Locating the strain along [0001] under uniaxial stress at which NaScO2 (R-3m) reaches a target mean nearest-neighbour distance

Target: a mean nearest-neighbour distance of 2.2116 Å for NaScO2 (R-3m), within 0.0010 Å. Variable: strain along [0001] under uniaxial stress. Method: PBE in GPAW 26.7.0. The available settings are limited to -2.4, -1.2, 0, +1.2 and +2.4 %.

The search begins at 0 %, with a result of 2.2206 Å. Current result: too high. Because stretching a crystal usually moves its atoms apart, the search moves to -2.4 %. Result: 2.2113 Å. This meets the target of 2.2116 Å within tolerance, so no further runs are needed. Interpolation between runs puts exactly 2.2116 Å at about -2.32 %.